Here I looked for the pressure that gives Al2GaBN4 (P-6m2) a density of 3.560 g/cm³, allowing a deviation of 0.020 g/cm³. All runs used PBE+D3(BJ) in Quantum ESPRESSO 7.5. Keep in mind that we can only run the calculations at 0, 1, 2, 3 and 4 GPa, so the answer has to be one of those settings.

At 0 GPa, the starting point, the result is 3.295 g/cm³. The current result is too low, and pressure raises the density. Putting those two together, the next setting to try was 2 GPa. It gave 3.482 g/cm³. A linear estimate from the last two runs suggests 2.8 GPa. I ran the nearest available setting, 3 GPa, and got 3.553 g/cm³. This result is within the tolerance, which ends the search.

So you can follow the steps, I have put all the runs in a table in the order they were made.

| pressure (GPa) | density (g/cm³) |
|---|---|
| 0 | 3.295 |
| 2 | 3.482 |
| 3 | 3.553 |